Using MACE-MPA-0 in MACE 0.3.16, I look for the pressure at which NbMnP2 (P-3m1) reaches a mean nearest-neighbour distance of 2.358 Å, within 0.001 Å. I can run calculations only at the following settings: 0, 1.5, 3 and 4.5 GPa.

At 0 GPa, the result is 2.381 Å. So far the result is too high. Because pressure usually brings the atoms closer together, the next run used 3 GPa. It gives 2.365 Å. A linear estimate from the two latest runs gives about 4.3 GPa. The closest setting I can use is 4.5 GPa. It gives 2.358 Å. 4.5 GPa gives 2.358 Å, which is close enough to 2.358 Å. That completes the search in three runs.